This record asks which of 9 crystals of space group Fm-3m that contain oxygen has a longitudinal speed of sound of 8.23 km/s, to within 0.08 km/s. The longitudinal speed of sound is calculated for one candidate at a time with MACE-MPA-0+D3(BJ) in MACE 0.3.16.

Known values of mean atomic mass for all candidates:

<table>
<tr><th>candidate</th><th>mean atomic mass (u)</th></tr>
<tr><td>BaSrZr2O6</td><td>50</td></tr>
<tr><td>SrMgTi2O6</td><td>30</td></tr>
<tr><td>Na2TaNbO6</td><td>42</td></tr>
<tr><td>Sr2ScNbO6</td><td>41</td></tr>
<tr><td>SrTi2SnO6</td><td>40</td></tr>
<tr><td>Ba2GdSbO6</td><td>65</td></tr>
<tr><td>Sr2HfGeO6</td><td>52</td></tr>
<tr><td>BaSrTi2O6</td><td>42</td></tr>
<tr><td>BaSrHf2O6</td><td>68</td></tr>
</table>

Among crystals of space group Fm-3m that contain oxygen, a higher mean atomic mass has mostly gone with a lower longitudinal speed of sound in earlier results. The search used this as a guide. The search begins with BaSrTi2O6, whose longitudinal speed of sound comes out at 7.74 km/s. To bring the value up, a candidate with a lower mean atomic mass is needed. SrTi2SnO6, whose mean atomic mass is 40 u, gives 7.75 km/s. As the result falls short of the target, the next candidate has a lower mean atomic mass. SrMgTi2O6 (30 u) yields 8.55 km/s. The search ended without a match. On the results gathered and the rule that guided the search, the wanted crystal should have a mean atomic mass between 30 u and 40 u, but none of the untried candidates falls in that range. The closest result was that of SrMgTi2O6, at 8.55 km/s.